Search for the pressure that gives PbTiO3 (P4mm) a target mean nearest-neighbour distance

At which pressure does PbTiO3 (P4mm) have a mean nearest-neighbour distance of 2.048 Å? A deviation of up to 0.001 Å is accepted. The search uses PBEsol calculations run in SIESTA 5.4.2. Runs are possible only at the following settings: 0, 2.5, 5, 7.5 and 10 GPa.

At 2.5 GPa, the first run gives 2.040 Å. This is below the target. A second point is needed to see the trend. It is taken at 7.5 GPa and gives 2.048 Å. The tolerance is met. The search concludes with two runs in total.